We seek, among 13 crystals that contain cadmium, one whose maximum zone-centre phonon frequency without LO shift is 593.5 cm⁻¹ within 9.0 cm⁻¹, calculating the maximum zone-centre phonon frequency without LO shift of one candidate at a time with r2SCAN in the unnamed plane-wave code. Volume per atom of the candidates, from earlier calculations:

```
candidate   structure  volume per atom (Å³)
TiCdCu2S4       I-42m                  20.1
Mg2ZnCdS4        P3m1                  22.6
Mg2ZnCdO4          Pm                  12.8
CdS              P3m1                  25.4
Zn2CdSe2S        P3m1                  23.6
ZnCdTeSe         Pmm2                  28.6
Y3CdN           Pm-3m                  22.4
MgCdPb2As4        I-4                  29.6
Sr2CdSe2F2      P-4m2                  22.3
MgCdPb2Sb4        I-4                  36.5
MgCd5S6            Cm                  24.9
CdAu        CsCl type                  18.8
Cd2PbTe2Se         Cm                  35.5
```

Among crystals that contain cadmium, a larger volume per atom has mostly gone with a lower maximum zone-centre phonon frequency without LO shift in earlier results. The choice of candidate follows this trend.

Starting with Mg2ZnCdS4, the maximum zone-centre phonon frequency without LO shift comes out as 399.4 cm⁻¹. Too low, so a crystal with a smaller volume per atom is next: Mg2ZnCdO4, with volume per atom 12.8 Å³. It gives 595.9 cm⁻¹. The target is 593.5 cm⁻¹, and this crystal meets it. Total: two runs.